# Search over thickness of a film with (10-10) faces for a prescribed net spin moment per atom of CoRh (R-3m)

To identify the thickness of a film with (10-10) faces giving a net spin moment per atom of 1.245 μB (tolerance 0.001 μB) for CoRh (R-3m), we performed PBEsol calculations in GPAW at several settings. Runs are available at 3.8, 4.5, 5.3 and 6 Å and at no other settings.

A calculation at 3.8 Å gives a value of 1.302 μB.

Since the first run was made at an extreme setting and the value obtained was too high, the remaining settings all lie on one side. Of these, 4.5 Å is the next, and it gives 1.245 μB. This lies within the tolerance, and the search ends here.